Using PBE in VASP 6.6.1, we go through 9 crystals of space group R3m one at a time, looking for a volume per atom of 15.0 Å³ within 0.6 Å³. Here are the candidates with their known mean atomic mass:

| candidate | mean atomic mass (u) |
|---|---|
| Be2Cd2Te3Se | 88.1 |
| MoSi7C8 | 24.3 |
| BaZrO2F2 | 49.8 |
| Ga3InP4 | 56.0 |
| Y2ZnO4 | 43.9 |
| SiSn2Pb7 | 171.6 |
| NaAuBrCl | 83.8 |
| CdPtAs2 | 114.3 |
| MgSn7O8 | 61.5 |

Among crystals of space group R3m, a higher mean atomic mass mostly goes with a larger volume per atom, according to earlier results. That helps us pick the next candidate.

1. The first candidate, MoSi7C8, comes out at 10.8 Å³.
2. Too low, so we move to a higher mean atomic mass and try Y2ZnO4 (43.9 u), which gives 14.8 Å³.

That matches 15.0 Å³ within the tolerance, so this crystal is our answer.